GaAlN2 (P3m1): finding the biaxial strain in the (0001) plane that gives the wanted minimum direct gap

To find the biaxial strain in the (0001) plane at which the minimum direct gap of GaAlN2 (P3m1) comes to 3.43 eV, give or take 0.01 eV, I did a series of r2SCAN runs in GPAW. The only settings available for runs are -1, -0.5, 0, +0.5 and +1 %.

At 0 % the result is 3.39 eV. Since the result is too low and I could not yet tell which way to move, I tried -0.5 %: 3.41 eV. From a linear estimate over the last two runs, the target should be near -1.00 %. The nearest setting I can use is -1 %: 3.43 eV. The target of 3.43 eV is met within the tolerance, and the search stops.